**Looking among films that contain cobalt for one with the wanted density of states near the Fermi level**

Which of these 11 films that contain cobalt has a density of states near the Fermi level of 0.60 states/eV per atom, within 0.03 states/eV per atom? To find out, I calculate the density of states near the Fermi level for one candidate at a time with r2SCAN in VASP 6.6.1.

Earlier calculations give the mean nearest-neighbour distance for every candidate, as follows:

```
candidate	crystal structure	film	mean nearest-neighbour distance (Å)
HfCoNiSi2(010)	C2/m	3.7 Å	2.278
TaCo2(10-10)	P6_3/mmc	12.2 Å	2.437
CoPtO2(11-20)	R-3m	7.0 Å	1.904
TiCoSi4(010)	Amm2	6.9 Å	2.343
TiAlCoCu(110)	Pmm2	6.5 Å	2.397
LuCoCuP2(100)	I-4m2	5.6 Å	2.343
CoPtSi2(010)	Pmc2_1	5.9 Å	2.262
FeCo3(111)	Cu3Au type	4.0 Å	2.406
CoP(100)	Pnma	12.5 Å	2.170
LiCoAs(001)	P4/nmm	18.2 Å	2.438
CoNiSi2(100)	P2_1	13.2 Å	2.263
```

The choice was guided by earlier results for films that contain cobalt, where those with a larger mean nearest-neighbour distance mostly had a higher density of states near the Fermi level.

First came CoNiSi2(100). Its density of states near the Fermi level came out at 0.31 states/eV per atom. The result lies below the target. The next candidate was FeCo3(111), with a larger mean nearest-neighbour distance of 2.406 Å, and it gave 0.96 states/eV per atom. Too high, so the search moved to a smaller mean nearest-neighbour distance. The next candidate, HfCoNiSi2(010) with 2.278 Å, gave 0.58 states/eV per atom. Since that is close enough to 0.60 states/eV per atom, this crystal is the one the search was meant to find, and the search ends after three runs.